Effective electron mass as a selection criterion within crystals of space group P6_3/mmc

The aim is to find, among 14 crystals of space group P6_3/mmc, a crystal whose effective electron mass is 0.17 mₑ to within 0.03 mₑ. The effective electron mass was computed with PBEsol in Quantum ESPRESSO, one candidate at a time.

Below, the candidates are listed together with their minimum direct gap from earlier calculations.

```
candidate  minimum direct gap (eV)
LiInO2                         1.9
K3Sb                           0.5
AlInO3                         2.7
Li3Sb                          1.8
CsCdBr3                        2.8
LiBC                           1.4
KO                             2.3
KLiTe                          2.4
VZn3N3                         0.5
LiO                            2.1
SrIF                           3.6
NaInO2                         0.9
Na3Sb                          0.4
Zn4AlInO7                      1.3
```

The choice is guided by earlier results for crystals of space group P6_3/mmc: those with a larger minimum direct gap mostly also have a larger effective electron mass.

The first candidate is LiInO2, whose effective electron mass comes out as 0.32 mₑ.

The value lies above the target. A crystal with a smaller minimum direct gap is therefore next: LiBC, whose minimum direct gap is 1.4 eV. It gives 0.18 mₑ.

The search is complete: this is the crystal being looked for.